This page tracks a search for the pressure that brings the lattice parameter a of Si2GeN4 (R3m) to 5.5035 Å within 0.0050 Å, with each run done in GPAW at the PBEsol level. Only the settings 0, 4, 8 and 16 GPa are available for runs, so the search is limited to these.

The search begins at 0 GPa, where the value is 5.5965 Å. Our current value is too high. Physics points the way here: pressure usually shortens the lattice parameters. Following that, we moved to 8 GPa and obtained 5.5469 Å.

From a straight line through the previous two points, the target should lie at roughly 15.0 GPa. Running at the nearest setting, 16 GPa, gives 5.5027 Å. That is close enough to the target of 5.5035 Å, and no further runs are needed.